## Solving for strain along [001] under uniaxial stress at a prescribed transverse strain of Si2C3 (I-4m2)

Target: a transverse strain of -0.37 % within 0.05 % for Si2C3 (I-4m2). Variable: strain along [001] under uniaxial stress. Calculations: LAK, VASP. Restriction: the setting is limited to -2.4, -1.2, +1.2 and +2.4 %.

At -2.4 %, the first run gives 0.56 %. Result so far: too high. Known relation: a crystal that is stretched in one direction usually shrinks across it. Next setting accordingly: +1.2 %. Value: -0.25 %. The step helped but fell short. Going further, to +2.4 %, gives -0.48 %. Search ended without a match. Adjacent settings +1.2 % and +2.4 % bracket -0.37 %, yet neither is within the tolerance. The nearer result is that of +2.4 %, -0.48 %. By linear interpolation, the target would be reached at about +1.8 %.